Finding the share of Zn replaced by Mg that gives ZnSe (wurtzite) its target linear thermal expansion coefficient at 300 K

We want the share of Zn replaced by Mg at which the linear thermal expansion coefficient at 300 K of ZnSe (wurtzite) comes to 4.31 ×10⁻⁶/K, give or take 0.20 ×10⁻⁶/K. Calculations with PBEsol in VASP should tell us. The choice is restricted to the settings we can actually run, which are 0, 25, 50, 75 and 100 %.

At 50 %, the first result is 4.95 ×10⁻⁶/K. Too high so far. One run is not enough to know which way to go, so a second one at 75 % follows, giving 4.28 ×10⁻⁶/K. That is inside the tolerance, so the search stops here after two runs. For the record, an interpolation between runs puts exactly 4.31 ×10⁻⁶/K at about 73.9 %.